Tuning the minimum direct gap of SiGe2CN4O2 (P1) by varying the biaxial strain in the (001) plane

We look for the biaxial strain in the (001) plane that brings the minimum direct gap of SiGe2CN4O2 (P1) to 4.126 eV, with a tolerance of 0.010 eV, using PBEsol calculations in VASP 6.6.1. The set of available settings is limited to -3, -2, -1 and 0 %.

A first run at -1 % yields 3.991 eV. This lies below the target, and one point alone does not tell us which way to move. At 0 % we obtain 3.881 eV.

A straight line through the last two runs reaches the target at about -2.2 %. The nearest available setting is -2 %, which gives 4.073 eV. From a straight line through the two most recent points, the target lies near -2.6 %. At -3 %, the nearest available setting, the result is 4.124 eV. The target of 4.126 eV is met within the tolerance, and the search ends here.